Which of the crystals of space group Pm has the wanted density

We have 9 crystals of space group Pm and want one whose density is 7.1 g/cm³, plus or minus 0.1 g/cm³. One candidate at a time, we calculate it with MACE-MPA-0 in MACE. Here's the mean atomic mass of each candidate, known before we start.

```
candidate   mean atomic mass (u)
HfTi2TaO8                   48.6
Ni6PdPtSi8                  54.9
Zr3HfSi3Ge                  76.1
ZrSi3Ge2N8                  30.9
TiFe3B4                     32.3
CoNi2RuSi4                  48.7
La2LuAlO6                   57.6
Al2AgAu                     89.7
HfTi3Si4                    54.3
```

So for crystals of space group Pm, the earlier results suggest a rule: when the mean atomic mass is higher, the density is mostly higher too. We use that to pick candidates.

1. First we calculate CoNi2RuSi4. The result is 6.5 g/cm³.
2. Since that's too low, we look for a higher mean atomic mass. For La2LuAlO6 the mean atomic mass is 57.6 u, and the result is 5.6 g/cm³.
3. The rule of thumb doesn't hold for La2LuAlO6: the result got further from the target, so other things matter besides the mean atomic mass. Since that's too low, we look for a higher mean atomic mass. For Zr3HfSi3Ge the mean atomic mass is 76.1 u, and the result is 7.1 g/cm³.

This result falls within the tolerance, which makes this crystal the one being looked for.